## Matching a wanted electron affinity within films with (11-20) faces

Among 10 films with (11-20) faces, one with an electron affinity of 3.94 eV, within 0.04 eV, is sought. Calculations use PBE in Quantum ESPRESSO 7.5, for one candidate at a time. The band gap of each candidate is known from earlier calculations. The values are listed below.

\begin{tabular}{lrrr}
\hline
candidate & crystal structure & film & band gap (eV) \\
\hline
AlAs(11-20) & wurtzite & 6.1 Å & 1.003 \\
CuInS2(11-20) & P3m1 & 5.9 Å & 0.451 \\
ScAlGaN3(11-20) & P3m1 & 6.1 Å & 0.836 \\
MnCdTe2(11-20) & P-3m1 & 4.2 Å & 0.445 \\
AlIn2AsP2(11-20) & P3m1 & 10.4 Å & 1.122 \\
MgZnSeS(11-20) & P3m1 & 8.1 Å & 2.587 \\
Mg2Sn2BiAs3(11-20) & – & 9 Å, Bi at the surface & 0.347 \\
Ga4CdAs4Se(11-20) & R3m & 8.2 Å & 1.129 \\
In2SbP(11-20) & P3m1 & 6.7 Å & 0.737 \\
CsSbF6(11-20) & R-3 & 4.1 Å & 5.329 \\
\hline
\end{tabular}

The choice follows a trend seen in earlier results for films with (11-20) faces. Those with a larger band gap mostly have a smaller electron affinity.

1. Mg2Sn2BiAs3(11-20) is calculated first. It gives 4.34 eV.
2. Too high. The next candidate should have a larger band gap. MgZnSeS(11-20), at 2.587 eV, gives 3.59 eV.
3. A linear estimate from the last two results points to a band gap near 1.542 eV. The closest remaining candidate is Ga4CdAs4Se(11-20) (1.129 eV). Its result is 3.98 eV.

This crystal meets the target of 3.94 eV. No more candidates need testing.